**Searching films with (100) faces that contain nitrogen for a target minimum direct gap**

Among 14 films with (100) faces that contain nitrogen, we seek one whose minimum direct gap is 2.924 eV within 0.100 eV, calculating candidates one by one with PBEsol in Quantum ESPRESSO 7.5.

The following table collects the mean nearest-neighbour distance of each candidate from earlier calculations.

```
candidate,crystal structure,film,mean nearest-neighbour distance (Å)
LiSiNO(100),Pca2_1,10.4 Å,1.697
YSc2InN4(100),I-4m2,4.6 Å,2.166
Ga2PN(100),Pmn2_1,5.2 Å,1.999
Sc2InN3(100),C2/m,9.6 Å,2.168
AlGaInN3(100),C2/m,22.5 Å,2.059
Ga2InN3(100),Cmc2_1,5.0 Å,1.903
HfNbNO3(100),P2_1,5.0 Å,1.952
AlBN2(100),Pmn2_1,9.9 Å,1.612
Al2GaN3(100),Cmc2_1,14.1 Å,1.869
ZrBN2Cl(100),I-4m2,5.9 Å,1.741
Al6AsP4N(100),–,"8 Å, N at the surface",2.191
ScGaN2(100),Pmn2_1,8.3 Å,1.939
ZnGeN2(100),Pna2_1,13.6 Å,1.861
Al4N3F3(100),C2,4.1 Å,1.864
```

For films with (100) faces that contain nitrogen, earlier results link a larger mean nearest-neighbour distance with a smaller minimum direct gap in most cases, which indicates where to look next. For AlGaInN3(100), the first candidate, the result is 0.179 eV. A value that is too low calls for a smaller mean nearest-neighbour distance, so AlBN2(100), whose mean nearest-neighbour distance is 1.612 Å, is calculated next, giving 2.900 eV. With this result the crystal sought is found, and no further candidates are examined.